Which biaxial strain in the (100) plane gives NiPtO4 (C2/m) the wanted mean nearest-neighbour distance

To find the biaxial strain in the (100) plane at which the mean nearest-neighbour distance of NiPtO4 (C2/m) is 1.9038 Å, within 0.0010 Å, I ran a series of calculations with PBE+D3(BJ) in VASP. Bear in mind that the calculations can be set up at -3, -2, -1 and 0 % and at no other settings.

The first setting was 0 %, with a result of 1.9265 Å. Since the value was too high and stretching a crystal usually moves its atoms apart, the sensible next step was −2 %. It gave 1.9105 Å. Drawing a straight line through the last two results puts the target at roughly −2.8 %. The closest setting I could use was −3 %, and there the result was 1.9033 Å. Since this lies within the tolerance, the search was complete after three runs.